Finding the biaxial strain in the (0001) plane at which ZnS (P6_3mc) reaches a chosen volume per atom

The aim here is to find the biaxial strain in the (0001) plane at which the volume per atom of ZnS (P6_3mc) reaches 19.07 Å³, within 0.04 Å³. This is done with calculations using PET-MAD-S 1.6+D3(BJ) in UPET. Calculations can only be carried out at the following settings: -1.6, -0.8, 0, +0.8 and +1.6 %.

At 0 %, the first calculation gives 19.27 Å³.

The current result is too high. From physics it is known that stretching a crystal usually gives it more volume. Following this, the next run used −1.6 % and gave 18.85 Å³.

A linear estimate from the last two runs gives about −0.76 %. The next run is therefore made at −0.8 %, the nearest available setting, and gives 19.06 Å³.

Since this lies within the tolerance, no further runs are needed.

Below, the runs are shown together in one table, in the same order as they were carried out.

| strain (%) | volume per atom (Å³) |
|---|---|
| 0 | 19.27 |
| −1.6 | 18.85 |
| −0.8 | 19.06 |